The biaxial strain in the (100) plane at which Ga2InN3 (Cm) attains a given band gap

To determine the biaxial strain in the (100) plane at which Ga2InN3 (Cm) attains a band gap of 0.30 eV, within 0.02 eV, a series of PBE calculations was carried out in CP2K 2026.2. Only the settings -2, -1, 0, +1 and +2 % can be examined, as the runs are restricted to these values.

The search begins at 0 %, where the value is 0.53 eV. To learn how the value responds, a second run at +1 % follows the first, too high, result. It gives 0.41 eV. The straight line connecting the two latest results crosses the target at about +1.9 %, and the nearest available choice, +2 %, gives 0.29 eV. This is close enough to the target of 0.30 eV, and the search ended after three runs.